Li2Te (antifluorite), volume per atom. Want 23.30 Å³, within 0.01 Å³. Will scan strain along [001] under uniaxial stress. PBE calculations in VASP. The available settings are 0, +0.75, +1.5 and +2.25 %. Nothing in between can be run.

First run at 0 %: 23.04 Å³. So far the value is too low. We know that stretching a crystal usually gives it more volume. That points to +1.5 %, which gives 23.22 Å³.

From a straight line through the last two results: about +2.17 %. Nearest setting, +2.25 %, gives 23.30 Å³. Close enough to 23.30 Å³. Search done after three runs.